Using r2SCAN in VASP 6.6.1, the maximum zone-centre phonon frequency without LO shift was calculated for one candidate at a time, to find which of 14 crystals of space group P4/mmm reaches 364.79 cm⁻¹, within 20.00 cm⁻¹. Previous calculations already provide the mean nearest-neighbour distance for all candidates. They are collected in the table.

| candidate | mean nearest-neighbour distance (Å) |
|---|---|
| Al2NiRh | 2.5160 |
| Al2PtRh | 2.6107 |
| Sc5InN6 | 2.2437 |
| Sc5GaN6 | 2.1924 |
| BaPd2Bi2 | 2.9756 |
| Sc5AlN6 | 2.1551 |
| K2NiCl4 | 2.4840 |
| BaPd2As2 | 2.7410 |
| Al2TeS | 2.7765 |
| CuRu | 2.5345 |
| GaAlN2 | 2.0671 |
| Li2BrCl | 2.6466 |
| BaPd2Sb2 | 2.8968 |
| ScTiN2 | 2.1783 |

Among crystals of space group P4/mmm, a larger mean nearest-neighbour distance has mostly gone with a lower maximum zone-centre phonon frequency without LO shift in earlier results, and the search uses this.

Starting with CuRu, the calculated maximum zone-centre phonon frequency without LO shift is 254.12 cm⁻¹. Too low, so we looked for a smaller mean nearest-neighbour distance. The choice is K2NiCl4, whose mean nearest-neighbour distance is 2.4840 Å, and the result is 358.45 cm⁻¹. This crystal is the one we were looking for, so the search stops here.